Tuning the volume per atom of Mg4ZnO5 (I4/m) by biaxial strain in the (001) plane

For Mg4ZnO5 (I4/m), we look for the biaxial strain in the (001) plane that gives a volume per atom of 9.21 Å³ within 0.02 Å³, using PET-OMAD-S calculations in UPET. We restrict the calculations to the settings -2, -1, 0, +1 and +2 %, since the setup admits no others.

At 0 %, the first calculation yields 9.45 Å³.

So far the value is too high. We know that stretching a crystal usually gives it more volume. The next run therefore uses −2 % and returns 9.22 Å³. The value falls within the tolerance. We stop the search.